At which biaxial strain in the (0001) plane does the mean nearest-neighbour distance of NaAlO2 (R-3m) come to 2.073 Å, within 0.003 Å? This is determined with PET-OMat-S in UPET 0.3.1. Calculations are available for -2.4, -1.2, 0, +1.2 and +2.4 % only.

A first run at 0 % gives 2.059 Å. So far the value is too low. +2.4 % is tried next, since stretching a crystal usually moves its atoms apart. It gives 2.085 Å.

The target is estimated at about +1.3 % by a straight line through the last two points. A run at +1.2 %, the nearest available setting, gives 2.072 Å. The target is thus met within the tolerance after three runs.